Here's the question. We have 17 crystals of three elements. Which one has a density of 7.70 g/cm³, within 0.20 g/cm³? We calculate the density with r2SCAN in the unnamed code, one candidate at a time. The table lists the mean atomic mass for each candidate. We have those numbers already.

```
candidate,structure,mean atomic mass (u)
CrHO2,Pnma,21.3
TiAlN,I-4m2,29.6
ZrVC,R3m,51.4
Al2In3N5,Imm2,46.8
Al3Co2Ru,P4/mmm,50.0
Cd3Te2Se,Cm,111.9
HfNb3N4,I4/mmm,64.2
TiNbO4,P-4m2,34.1
KClO3,P2_1/m,24.5
FeRuTe4,P2/m,111.2
Si3GeO8,Pmmm,23.7
Pb2SO5,C2/m,65.8
BaCd2Sb2,P-3m1,121.1
GaNi7P2,I4/mmm,54.3
AlSbO3,R3m,39.3
Hf2N2O,I4/mmm,80.2
TaVC2,R-3m,64.0
```

Here is a useful trend. Among crystals of three elements, when the mean atomic mass is higher, the density is mostly higher too. Earlier results show this. We follow it.

1. First candidate: Al3Co2Ru. Result: 6.92 g/cm³.
2. Below target. Next is TaVC2, whose mean atomic mass is higher, at 64.0 u. We get 10.54 g/cm³.
3. Draw a straight line through the last two results. Target at a mean atomic mass of about 53.0 u. So we take GaNi7P2, whose mean atomic mass is 54.3 u. That gives 7.90 g/cm³.

So this is the crystal we were looking for.